Setting biaxial strain in the (010) plane to reach a given volume per atom in NaCuH2S2 (Pccm)

NaCuH2S2 (Pccm): vary biaxial strain in the (010) plane until the volume per atom is 16.15 Å³ (tolerance 0.02 Å³). Calculated with r2SCAN using VASP 6.6.1. Runs are available only at -1, -0.5, 0, +0.5 and +1 %.

The first calculation, at 0 %, gives 16.30 Å³.
Value so far is too high. Since stretching a crystal usually gives it more volume, the next setting is -1 %, which gives 16.14 Å³.
This is within the tolerance around the target of 16.15 Å³, so the search ends here after two runs.